## A wanted minimum direct gap among crystals that contain nitrogen: work so far

The question is which of 11 crystals that contain nitrogen has a minimum direct gap of 1.365 eV, within 0.080 eV. I answer it by calculating the candidates one after another with LDA in VASP. For the structures I used geometries previously relaxed with r2SCAN+rVV10. The mean atomic mass of each candidate is already known and is listed below.

```
candidate   structure  mean atomic mass (u)
AlB2N3           C2/m                    15
Ga2BrN          P-6m2                    58
GaB2PN2          Amm2                    25
AgCNO              Cm                    37
H2C9S2I2N2        P-1                    27
NaCNO              Cm                    16
AlB2PN2          Amm2                    18
PdN2O6         P2_1/c                    26
AlB3N4           Imm2                    14
InB2PN2          Amm2                    33
CuCNO              Cm                    26
```

Earlier results for crystals that contain nitrogen indicate that the minimum direct gap tends to be smaller when the mean atomic mass is higher, so I chose candidates with this in mind.

The first candidate is AlB3N4, with a minimum direct gap of 2.640 eV. The value is above the target. I therefore chose H2C9S2I2N2, with its higher mean atomic mass of 27 u, and got 1.383 eV. With this result, I have found the crystal I was looking for, after two runs.